# Crystals that contain indium: locating a crystal with a prescribed effective electron mass

To identify a crystal with an effective electron mass of 0.190 mₑ (tolerance 0.010 mₑ) among 9 crystals that contain indium, WC calculations were run in FLEUR for one candidate at a time. These calculations were performed on structures previously relaxed with PBE. The band gap of each candidate, known from earlier calculations, is listed below.

| candidate | structure | band gap (eV) |
|---|---|---|
| Y2ScInN4 | I4/mmm | 0.44 |
| Sc2InBN4 | P3m1 | 1.04 |
| Y2ScInN4 | R-3m | 0.80 |
| ScAlIn2N4 | P2/m | 0.73 |
| AlInO3 | R3c | 2.20 |
| La2GaInO6 | R-3 | 3.01 |
| In2CdTe2Se2 | C2 | 0.62 |
| Al2GaInN4 | P3m1 | 1.01 |
| Y6ScInN8 | P2/m | 0.46 |

For crystals that contain indium, previous results indicated that a larger band gap was mostly accompanied by a larger effective electron mass. This trend was used to choose the next candidate.

1. Starting with Y2ScInN4 (I4/mmm), we obtained 0.114 mₑ.
2. As the last result was too low, the search moved to a larger band gap and took Al2GaInN4 (1.01 eV), giving 0.185 mₑ.

With this result, the crystal that was looked for had been found.